We search for the pressure that brings the volume per atom of AlP (wurtzite) to 20.1 Å³ within 0.1 Å³, using PBEsol in VASP. We can run calculations only at 0, 2, 4 and 8 GPa.

A first calculation at 0 GPa returns 20.5 Å³. The current result is too high, and pressure lowers the volume per atom. The search therefore tries 4 GPa next and obtains 19.6 Å³. A linear estimate from the last two results points to roughly 1.8 GPa, so the next run goes to 2 GPa, the closest available setting, and returns 20.0 Å³. This lies within the tolerance around the target of 20.1 Å³, so the search stops after three runs.